I want to find the biaxial strain in the (001) plane at which InBN2 (P-4m2) has a strain normal to the plane of −0.69 %, to within 0.07 %. The runs use PBE in CP2K. The calculations can be set up at -1, -0.5, +0.5 and +1 %, and at no other settings.

The run at −0.5 % comes out at 0.34 %. The value so far is too high. Since a crystal that is stretched in a plane usually gets thinner across it, the next run moves to +1 %, which gives −0.70 %. This lies within the tolerance of the target, so the search ends here.